Selecting one of the crystals of three elements by its mean nearest-neighbour distance

The problem is to find which of 11 crystals of three elements has a mean nearest-neighbour distance of 2.938 Å, within 0.030 Å. The mean nearest-neighbour distance is calculated with SevenNet-0 in SevenNet, for one candidate at a time.

For all candidates, the mean atomic mass is known in advance. The values are as follows.

```
candidate         mean atomic mass (u)
Hg2BiI (P3m1)                      184
Ta3Mo3N4 (P4mm)                     89
KAgF3 (I4/mcm)                      41
Si7GeC8 (Cm)                        23
GaAlP2 (Cm)                         40
Ca2PbCl6 (P-3m1)                    56
Mn2AlCo (F-43m)                     49
Li6Hf2S7 (C2/c)                     42
ScAuO2 (R-3m)                       68
SrZrN2 (R-3m)                       52
InAu2Pd (I-4m2)                    154
```

Since earlier results for crystals of three elements show that a higher mean atomic mass mostly accompanies a larger mean nearest-neighbour distance, we let the mean atomic mass guide the choice.

Starting with Ta3Mo3N4, we obtain 2.185 Å. The value lies below the target, which points to a crystal with a higher mean atomic mass. For Hg2BiI, with 184 u, the result is 2.947 Å. The value is within the tolerance of the target, and this crystal is the one sought.